Calculations with PBE in GPAW are used to find the pressure at which TlCu2Te2 (I4/mmm) has a density of 7.88 g/cm³, to within 0.03 g/cm³. No settings other than 0, 1, 2 and 3 GPa were considered in the runs.

The first calculation, at 0 GPa, results in 7.67 g/cm³.

The result is too low, and pressure raises the density. The next setting is therefore 2 GPa, for which 8.11 g/cm³ is obtained.

A linear estimate from the last two runs places the target at about 1.0 GPa, so the nearest available setting, 1 GPa, is used. It gives 7.90 g/cm³.

This result lies within the tolerance, so no further runs are made.